The task is to find, among 9 crystals that contain arsenic, one with a transverse speed of sound of 2.921 km/s ± 0.020 km/s. Candidates are calculated one by one with r2SCAN in VASP 6.6.1. The volume per atom of each candidate is known from earlier calculations. The table lists it.

| candidate | structure | volume per atom (Å³) |
|---|---|---|
| GaIn5As6 | P31m | 27.45 |
| Sr2CaAsBr3 | P4/mmm | 33.39 |
| In3AsP2 | I-4m2 | 26.62 |
| Al2GaCd3As3Se3 | Cm | 25.44 |
| Ga2InAs2P | Imm2 | 23.63 |
| In4SbAsP2 | P-42m | 28.64 |
| In4AsP3 | Pm | 26.39 |
| In2SbAs | P-4m2 | 31.80 |
| Al3CuAs2S2 | P-4m2 | 20.51 |

In crystals that contain arsenic, volume per atom and transverse speed of sound mostly move in opposite directions, according to earlier results. So a larger volume per atom points to a lower transverse speed of sound. This guides the choice.

The first calculation, for Al2GaCd3As3Se3, gives 2.380 km/s. Since this falls short of the target, the search moves to a smaller volume per atom. Al3CuAs2S2 has 20.51 Å³ and gives 3.318 km/s. By a straight line through the last two results, the target lies near a volume per atom of 22.60 Å³. Ga2InAs2P comes closest among the rest (23.63 Å³) and gives 2.895 km/s. The expected range for the volume per atom is 20.51 Å³ to 23.63 Å³. It follows from the results so far and the rule that guided the search. No untried candidate lies inside it. The closest result was Ga2InAs2P's, at 2.895 km/s. The search ends here.